Which of 11 crystals of space group P6_3mc that contain carbon has a density of 7.565 g/cm³, within 0.100 g/cm³? We calculate the density with PBE in GPAW, one candidate at a time. For each candidate we already know the mean atomic mass. The table lists it.

| candidate | mean atomic mass (u) |
|---|---|
| TaGaC2 | 68.67 |
| ZrTaAlC | 77.79 |
| NbAlC2 | 35.98 |
| NbGaC2 | 46.66 |
| MoSiC2 | 37.01 |
| NbTlC2 | 80.33 |
| SiPbC2 | 64.83 |
| HfC | 95.25 |
| NbSiC2 | 36.25 |
| VGaC2 | 36.17 |
| HfSi2C3 | 45.12 |

Earlier results for crystals of space group P6_3mc that contain carbon show that those with a higher mean atomic mass mostly have a higher density. We use this to guide the choice.

First candidate: HfC. Its density is 9.979 g/cm³. Too high. The next candidate should have a lower mean atomic mass. We choose TaGaC2, whose mean atomic mass is 68.67 u, and get 8.169 g/cm³. Draw a straight line through the last two results. It reaches the target near a mean atomic mass of 59.80 u. The closest remaining candidate is SiPbC2 (64.83 u), and it gives 7.507 g/cm³. The search is over after three runs: this crystal is the one we were looking for.